At which strain along [010] under uniaxial stress does the mean nearest-neighbour distance of CdSiGeSnO7 (P1) reach 1.7579 Å, to within 0.0004 Å? Calculations with PET-OMAD-S in UPET 0.3.1 answer this. The available settings are -2.4, -1.2, 0, +1.2 and +2.4 %, and no others.

First run at +2.4 %: the result is 1.7658 Å. The value so far is too high. Since stretching a crystal usually moves its atoms apart, the next setting is +1.2 %, on the side this points to. It gives 1.7634 Å. The last two runs, joined by a straight line, point to about -1.6 %. The run is made at -1.2 %, the nearest setting, and gives 1.7594 Å. On a linear estimate the target lies at about -2.1 %. The nearest setting that can be used is -2.4 %. It gives 1.7577 Å. This is close enough, and the search ends.

Table of runs, in order of calculation.

| strain (%) | mean nearest-neighbour distance (Å) |
|---|---|
| 2.4 | 1.7658 |
| 1.2 | 1.7634 |
| -1.2 | 1.7594 |
| -2.4 | 1.7577 |